For BeO (wurtzite), the aim is a volume per atom of 7.21 Å³, within 0.02 Å³. The biaxial strain in the (0001) plane is varied, and each setting is calculated with SevenNet-l3i5+D3(BJ) in SevenNet 0.13.0. No settings other than 0, +1.2, +2.4 and +3.6 % can be run.

Starting at 0 %, the calculation returns 6.82 Å³. Because stretching a crystal usually gives it more volume, the search can respond to a value that is too low in a definite way. It continues with +1.2 %. That run gives 6.95 Å³. Fitting a straight line through the last two runs suggests about +3.6 %. At +3.6 %, the nearest available setting, the value is 7.21 Å³. This result is within the tolerance. No further run is needed.